**Finding the right biaxial strain in the (001) plane for a chosen minimum direct gap in Na12CuAgAu2O8 (Amm2)**

At which biaxial strain in the (001) plane does the minimum direct gap of Na12CuAgAu2O8 (Amm2) reach 1.52 eV, within 0.01 eV? Calculations with PBE+D3(BJ) in SIESTA can answer this. These calculations start from structures that were already relaxed with PBE. Runs were possible at a fixed set of settings only. These were -3, -2, -1 and 0 %.

The search begins at 0 %, with a result of 1.45 eV.

The first run sat at one end of the range of settings, and its value was too low. That leaves only settings on one side. The next run uses -2 %. It gives 1.52 eV.

That meets the target of 1.52 eV, so the search is over.